## Finding the pressure that gives RbScTi2O6 (I-42m) a chosen mean nearest-neighbour distance

For RbScTi2O6 (I-42m) we are looking for the pressure that gives a mean nearest-neighbour distance of 2.051 Å, with a tolerance of 0.001 Å. The calculations use r2SCAN in VASP 6.6.1. The list of possible settings is short: 0, 2.5, 5 and 10 GPa. Nothing outside that list can be run.

First we try 0 GPa. The result is 2.066 Å. The value so far is too high. We know that pressure usually brings the atoms closer together, so the next setting should be on the side this points to. That is 5 GPa, and it gives 2.051 Å. This result is close enough to the target of 2.051 Å, which ends the search.